Which of 13 crystals of three elements had a transverse speed of sound of 2.76 km/s, to within 0.08 km/s, was determined by calculating one candidate at a time with PET-OMAD-S in UPET.

Each candidate was listed with its mean atomic mass, which was known beforehand.

\begin{tabular}{lr}
\hline
candidate & mean atomic mass (u) \\
\hline
MgAgN (Pnma) & 48.73 \\
Sc4Te3Se3 (C2) & 79.95 \\
La2SeO2 (P-3m1) & 77.76 \\
TlCuSe2 (I-42d) & 106.47 \\
Ga2InAs3 (P3m1) & 79.84 \\
Sr6TiO8 (Fm-3m) & 46.77 \\
NaNO3 (R-3c) & 17.00 \\
In2B3As5 (Imm2) & 63.67 \\
InAlN2 (Cm) & 42.45 \\
CaCd2P2 (P-3m1) & 65.37 \\
LiLaSi (P6\_3/mmc) & 57.98 \\
IrMoO5 (Amm2) & 52.60 \\
KAg3Br4 (Pm-3m) & 85.29 \\
\hline
\end{tabular}

For crystals of three elements, earlier results showed that the transverse speed of sound was mostly lower where the mean atomic mass was higher. The search made use of this. The search started with KAg3Br4, for which the result was 1.38 km/s. A result that low called for a lower mean atomic mass. The next candidate, InAlN2, with a mean atomic mass of 42.45 u, gave 3.68 km/s. From the last two results, a straight line gave a mean atomic mass of roughly 59.59 u for the target. LiLaSi, with 57.98 u, was nearest among those left and gave 2.73 km/s. This crystal was the one sought, and no further candidates were examined.